The aim is to find the pressure at which the mean nearest-neighbour distance of HfTi3Se8 (C2/m) reaches 2.5177 Å, within 0.0005 Å. This is determined with r2SCAN calculations in VASP. Runs are available at 0, 0.5, 1, 1.5 and 2 GPa and at no intermediate or further settings.

The first run, at 0 GPa, gives 2.5230 Å.

It is known that pressure usually brings the atoms closer together. With the current value too high, this points to 1 GPa as the next setting. The run gave 2.5178 Å. Since this is close enough to 2.5177 Å, the search is complete.